# Candidates from crystals that contain lanthanum with a target longitudinal speed of sound

To find which of 11 crystals that contain lanthanum reaches a longitudinal speed of sound of 4.6 km/s within 0.1 km/s, the longitudinal speed of sound is calculated for one candidate after another with r2SCAN in GPAW. The table lists the mean nearest-neighbour distance of every candidate, taken from earlier calculations.

```
candidate            mean nearest-neighbour distance (Å)
LaIn (CsCl type)                                    3.42
LiLaCdP2 (Pmmm)                                     2.65
LaTe (CsCl type)                                    3.41
LaAl3Ag2 (P6/mmm)                                   2.81
LaSe (rock salt)                                    3.05
LaBi (rock salt)                                    3.33
LaS (rock salt)                                     2.94
LiLaCdSb2 (Pmmm)                                    3.03
LaTe (rock salt)                                    3.24
LaPt2 (cubic Laves)                                 2.93
LaTl3 (Cu3Au type)                                  3.43
```

Among crystals that contain lanthanum, a larger mean nearest-neighbour distance mostly goes with a lower longitudinal speed of sound, according to earlier results. The search uses this.

First calculated: LaPt2, at 4.0 km/s. Too low. The next choice is LiLaCdP2, whose mean nearest-neighbour distance is smaller at 2.65 Å. It yields 4.6 km/s. The target value 4.6 km/s is met by this crystal, and the search stops.